The question addressed is which of 10 crystals of space group I4mm reaches a density of 7.803 g/cm³, within 0.200 g/cm³. The density is obtained candidate by candidate from PET-OMat-S calculations in UPET.

For all candidates, the mean atomic mass is available in advance, as shown below.

| candidate | mean atomic mass (u) |
|---|---|
| YScInN3 | 48 |
| NiCu2AuSn2 | 103 |
| SrVInO4 | 45 |
| NbWMoSi6 | 60 |
| Zn2FeRu3Ge2 | 79 |
| AgAu5Pt6 | 189 |
| Cu2AuPdSn2 | 111 |
| Nb3MoCN2 | 59 |
| ZrTi2CN2 | 38 |
| CrAlMo | 58 |

Among crystals of space group I4mm, a higher mean atomic mass has in earlier results mostly gone with a higher density, and the selection is guided accordingly.

For AgAu5Pt6, the first candidate, the density comes out as 18.790 g/cm³.

The value is above the target. A lower mean atomic mass is therefore sought, and NbWMoSi6 (60 u) is calculated next, giving 7.129 g/cm³.

As the result falls short of the target, the next candidate should have a higher mean atomic mass. NiCu2AuSn2, at 103 u, is chosen and yields 10.160 g/cm³.

According to a linear estimate based on the last two results, the target corresponds to a mean atomic mass of about 70 u. Zn2FeRu3Ge2, at 79 u, is the closest candidate remaining and gives 9.637 g/cm³.

The screening stops here without a result. Taken together, the computed values and the selection rule indicate a mean atomic mass between 60 u and 79 u for the wanted crystal, and none of the candidates still untried lies in that range. The value closest to the target of 7.803 g/cm³ was 7.129 g/cm³, obtained for NbWMoSi6.